**Screening crystals of space group P-4m2 for a target longitudinal speed of sound**

The task is to find a crystal with a longitudinal speed of sound of 3.707 km/s among 12 crystals of space group P-4m2. A result within 0.100 km/s counts. We run PET-OMat-S in UPET, one candidate at a time.

Below is the known mean atomic mass of each candidate.

| candidate | mean atomic mass (u) |
|---|---|
| TaW7 | 183 |
| MnCo2Ni4Pd | 64 |
| Si3C | 24 |
| MgSnN2 | 43 |
| Fe2Pd3Pt3 | 127 |
| SnC3 | 39 |
| GeSn3O8 | 46 |
| SiGe2Pb | 95 |
| Mg2Co3Ni3C2 | 43 |
| BeCuS2 | 34 |
| YGaN2 | 47 |
| MgCdS2 | 50 |

Among crystals of space group P-4m2, a higher mean atomic mass mostly goes with a lower longitudinal speed of sound. This guides our choice. The first candidate is YGaN2. Its longitudinal speed of sound comes out at 5.652 km/s. Since the value exceeds the target, the next candidate should have a higher mean atomic mass. This is SiGe2Pb, at 95 u, which yields 3.740 km/s. That is our crystal. In total we made two runs.